## Finding the biaxial strain in the (001) plane that gives MgZrO3 (Cm) a chosen volume per atom

What biaxial strain in the (001) plane gives MgZrO3 (Cm) a volume per atom of 12.39 Å³, within 0.02 Å³? CHGNet 0.3.0 calculations in the chgnet package provide the answer. Calculations are available only at -3.6, -2.4, -1.2 and 0 %.

The first run, at 0 %, gives 12.55 Å³. -1.2 % comes next and gives 12.40 Å³. It was chosen because the value so far is too high and stretching a crystal usually gives it more volume. This is within the tolerance, so the search ends after two runs.